Here we search 9 crystals of space group Pmmn for one with a volume per atom of 23.52 Å³, with a tolerance of 0.40 Å³. Each step is a PBE+U calculation in VASP 6.6.1 for a single candidate. We already have the mean atomic mass for all the candidates, as listed here.

```
candidate     mean atomic mass (u)
Eu3Ag2Pd4Sb5                121.86
SrTi2Cr2O9                   30.81
BaTi2Cr2O9                   34.36
CsCrCoO4                     43.98
GdIn3Au3                    156.09
CaTi2Cr2O9                   27.41
GdMoC3                       57.85
RbKCr2F8                     31.71
Gd3Hg6Ge5                   145.60
```

For crystals of space group Pmmn, earlier results suggest that a higher mean atomic mass usually goes with a larger volume per atom. This helps us decide which candidate to try.

To begin, we take CsCrCoO4, which gives 14.60 Å³.

To bring the value up toward the target, we try Gd3Hg6Ge5, with a higher mean atomic mass of 145.60 u. The result is 23.51 Å³.

This lies within the tolerance, so the search ends with this crystal.